I looked for a crystal among 11 crystals of space group P4/mmm whose formation energy is -0.5772 eV/atom, allowing 0.1000 eV/atom either way, using r2SCAN in VASP 6.6.1 on one candidate at a time.

I list the mean nearest-neighbour distance of each candidate here, as known from earlier calculations.

```
candidate    mean nearest-neighbour distance (Å)
Ba4Zr5PbO15                                 2.27
SnPbTe2                                     3.22
K2TaVO6                                     2.08
CsMg4AsN2                                   2.40
Ba3HfNb2O9                                  2.22
VPt                                         2.69
CsCdIBr2                                    3.06
Mn4Al5Co                                    2.57
ZnSnSe2                                     2.84
Sr2NbPbO6                                   2.20
ZrTiGe2O6                                   2.10
```

The choice is guided by earlier results for crystals of space group P4/mmm, where a larger mean nearest-neighbour distance has mostly come with a higher formation energy.

1. The first candidate is Sr2NbPbO6, and its formation energy comes out as -2.5286 eV/atom.
2. To bring the value up I go to a larger mean nearest-neighbour distance: ZnSnSe2 at 2.84 Å gives -0.3780 eV/atom.
3. Going by a straight line through the last two results, the target lies near a mean nearest-neighbour distance of 2.78 Å. The closest remaining candidate is VPt, at 2.69 Å, which gives -0.6148 eV/atom.

So this is the one, found after three runs.